Finding a match in basal-plane thermal expansion coefficient at 300 K among crystals of three elements

Among 12 crystals of three elements, I looked for one with a basal-plane thermal expansion coefficient at 300 K of 12 ×10⁻⁶/K, give or take 1 ×10⁻⁶/K. Each candidate was calculated separately with PBEsol in Quantum ESPRESSO.

For each candidate, the bulk modulus is already available from earlier calculations:

<table>
<tr><th>candidate</th><th>bulk modulus (GPa)</th></tr>
<tr><td>ZrTaC2 (P4/mmm)</td><td>289</td></tr>
<tr><td>NaNbO2 (P6_3/mmc)</td><td>154</td></tr>
<tr><td>ZnGeN2 (R3m)</td><td>164</td></tr>
<tr><td>SrAuSb (P6_3/mmc)</td><td>55</td></tr>
<tr><td>NaNbS2 (P6_3/mmc)</td><td>83</td></tr>
<tr><td>CsYTe2 (R-3m)</td><td>30</td></tr>
<tr><td>ScPO4 (I4_1/amd)</td><td>166</td></tr>
<tr><td>RbYTe2 (R-3m)</td><td>30</td></tr>
<tr><td>Al2GaN3 (P3m1)</td><td>200</td></tr>
<tr><td>BaCu2Se2 (I4/mmm)</td><td>66</td></tr>
<tr><td>NaInS2 (R-3m)</td><td>51</td></tr>
<tr><td>NaNbSe2 (P6_3/mmc)</td><td>68</td></tr>
</table>

What helps here is that, in earlier results for crystals of three elements, a higher bulk modulus has mostly come with a smaller basal-plane thermal expansion coefficient at 300 K. So the bulk modulus can guide which one to check.

Starting with Al2GaN3, the calculated basal-plane thermal expansion coefficient at 300 K is 3 ×10⁻⁶/K. Since the result is below the target, I picked a crystal with a lower bulk modulus, NaNbS2 with 83 GPa, and got 8 ×10⁻⁶/K. That's too low, so next is a crystal with a lower bulk modulus: CsYTe2, at 30 GPa. It gives 14 ×10⁻⁶/K. The linear estimate from the last two results is a bulk modulus of about 48 GPa. NaInS2 comes closest among those left, with 51 GPa, and gives 15 ×10⁻⁶/K. NaInS2 went in the opposite direction to what the bulk modulus suggested, so the bulk modulus is only a rough guide. Since the result is above the target, I picked a crystal with a higher bulk modulus, NaNbSe2 with 68 GPa, and got 9 ×10⁻⁶/K. From the last two results, a linear estimate gives a bulk modulus of about 60 GPa. Of the remaining crystals, SrAuSb is nearest with 55 GPa. Its result is 12 ×10⁻⁶/K. It's within the tolerance, so this is the one. Total: six runs.